Target: a density of states near the Fermi level of 0.666 states/eV per atom for SrPt5 (P6/mmm), within 0.005 states/eV per atom. Variable: share of Pt replaced by Pd. Method: PBEsol in GPAW. Runs are possible only at the following settings: 0, 20, 60, 80 and 100 %.

A first calculation at 80 % gives 0.801 states/eV per atom.
The value is too high. With a single run the direction is unknown, so a second run follows at 20 %, giving 0.681 states/eV per atom.
The previous step went the right way but fell short. At 0 %, further along, the result is 0.669 states/eV per atom.
With this result inside the tolerance of the target, the search is complete.